I want to find the pressure at which RbC8 (Fddd) has a lattice parameter a of 4.953 Å, within 0.004 Å. For this, I run SevenNet-0 calculations in SevenNet 0.13.0. My calculations are restricted to the settings 0, 4, 8 and 16 GPa, so I cannot evaluate any value in between.

My first calculation is at 0 GPa, with a result of 4.977 Å.

The result so far is too high. Since pressure usually shortens the lattice parameters, I move to 8 GPa, which gives 4.929 Å.

A straight line through the last two runs reaches the target at about 4.0 GPa. The nearest available setting is 4 GPa, which gives 4.952 Å.

This is within the tolerance, so I stop here.